In this part I wanted to find out which of 13 crystals of space group Amm2 has a minimum direct gap of 3.273 eV, within 0.090 eV. I calculated the minimum direct gap for one candidate at a time with r2SCAN in VASP 6.6.1. The table below lists the volume per atom of each candidate, taken from earlier calculations.

```
candidate   volume per atom (Å³)
Ca8Bi3PO2                   25.6
KYTi2O6                     11.8
AlB3As4                     16.0
HfGeO3                      13.7
Sc3Al2GaN6                  11.9
Si15Ge                      20.3
BaCaTi2O6                   12.2
Cs2PdBr3Cl                  41.3
KScPb2S6                    31.3
Ga3InAsP3                   22.2
K3TaNb2O9                   12.9
SrCa2Ti3O9                  11.7
TiSi3C4                     11.0
```

Since earlier results for crystals of space group Amm2 show that a larger volume per atom mostly means a smaller minimum direct gap, I used the volume per atom to decide where to look next. The search started with HfGeO3, whose minimum direct gap turned out to be 3.381 eV. This was too high, so I chose a crystal with a larger volume per atom next: Si15Ge, whose volume per atom is 20.3 Å³. It gave 0.891 eV. Because the result was too low, I looked for a smaller volume per atom and chose AlB3As4 at 16.0 Å³. I got 0.929 eV. In the end, the search gave no crystal in the range I needed. My results and the search rule placed the wanted volume per atom between 13.7 Å³ and 16.0 Å³, and none of the candidates still open to me has a value there. The nearest result I obtained belongs to HfGeO3, with 3.381 eV.